The task is to find, among 13 crystals that contain copper, one whose formation energy equals −0.361 eV/atom within 0.080 eV/atom. Each candidate is calculated in turn with the unnamed code at the PBE level. In the following table, the mean nearest-neighbour distance known from earlier calculations is shown for each candidate.

| candidate | mean nearest-neighbour distance (Å) |
|---|---|
| AlCuSiSe4 (Ama2) | 2.33 |
| InNiCu2 (F-43m) | 2.62 |
| CoCu (R-3m) | 2.50 |
| Li2CuMo2O8 (P-1) | 1.86 |
| FeCuSeO (P3m1) | 2.09 |
| In6CoCu2Ag3 (P2/m) | 2.74 |
| Co2CuAg (P4mm) | 2.50 |
| Sc2CuPbO6 (P-6m2) | 2.05 |
| Cu6PtAs (Fm-3m) | 2.65 |
| Al4Cu3 (C2/m) | 2.60 |
| AlGaCo2Cu2As2 (P2_1) | 2.35 |
| NiCu (P4/mmm) | 2.51 |
| RbKCu2O3 (R-3m) | 2.17 |

Among crystals that contain copper, those with a larger mean nearest-neighbour distance have mostly been found to have a higher formation energy as well. The choice is guided accordingly.

The first candidate is InNiCu2, and its formation energy comes out as 0.003 eV/atom.

As the value lies above the target, Co2CuAg is selected, having a smaller mean nearest-neighbour distance of 2.50 Å. It gives 0.195 eV/atom.

With Co2CuAg, the distance to the target increases, so the mean nearest-neighbour distance cannot be the only relevant quantity. The search is carried on. Since the result is too high, a smaller mean nearest-neighbour distance is required. The candidate AlCuSiSe4 (2.33 Å) gives −0.405 eV/atom.

The crystal looked for is thus identified, its result matching the target of −0.361 eV/atom.